Which of 14 crystals of space group P6/mmm has a Young's modulus of 56 GPa, within 7 GPa? To answer this, candidates are calculated one after another using PET-OMat-S in UPET.

The candidates and their mean nearest-neighbour distance, as obtained in earlier calculations, are tabulated below.

| candidate | mean nearest-neighbour distance (Å) |
|---|---|
| Ni6MoSi6 | 2.3828 |
| LuCo3Ag2 | 2.6130 |
| Li2Pt | 2.5027 |
| ThFe2H2 | 1.9928 |
| CaHfCu10 | 2.5401 |
| PrMn3C2 | 2.2195 |
| NaAu2 | 2.8203 |
| LaTiGa4 | 2.7226 |
| ZnCo | 2.4732 |
| YCo6Ge6 | 2.4649 |
| Ti | 2.7064 |
| YRu3Pb2 | 2.8329 |
| Co6MoSi6 | 2.3581 |
| ThPt5 | 2.7761 |

The choice is guided by earlier results for crystals of space group P6/mmm, in which a larger mean nearest-neighbour distance usually accompanies a lower Young's modulus.

The search starts with YCo6Ge6, which gives 217 GPa. This is too high, so a crystal with a larger mean nearest-neighbour distance comes next: NaAu2, whose mean nearest-neighbour distance is 2.8203 Å. It gives 57 GPa. The result is within tolerance of the target, which identifies this as the crystal sought.